Which of 14 crystals of space group Cm that contain oxygen has a density of 4.8 g/cm³, within 0.1 g/cm³? Density is calculated one candidate at a time with PBEsol in VASP 6.6.1.

The candidates, with mean atomic mass as already known:

| candidate | mean atomic mass (u) |
|---|---|
| Nb3SbO10 | 40 |
| MgSnO3 | 38 |
| LaAl2Bi5O12 | 71 |
| Ta3SbN4O4 | 65 |
| NbIn2SbO8 | 48 |
| LaLu5ScAlO12 | 64 |
| MgZnCdO3 | 42 |
| Ta3NbO10 | 57 |
| CaMgMn3O8 | 27 |
| Mg2CdGeO4 | 37 |
| Sc2Cd3SnO8 | 48 |
| LaLu5Sc2O12 | 65 |
| Ta2FeBiO8 | 63 |
| HfW2SnN4O4 | 65 |

For crystals of space group Cm that contain oxygen, earlier results link a higher mean atomic mass mostly to a higher density, which guides the next choice. First candidate: LaLu5Sc2O12, density 8.2 g/cm³. This is too high, so a crystal with a lower mean atomic mass is taken next: Mg2CdGeO4, whose mean atomic mass is 37 u. It gives 4.9 g/cm³. It is within tolerance, so this is the crystal sought.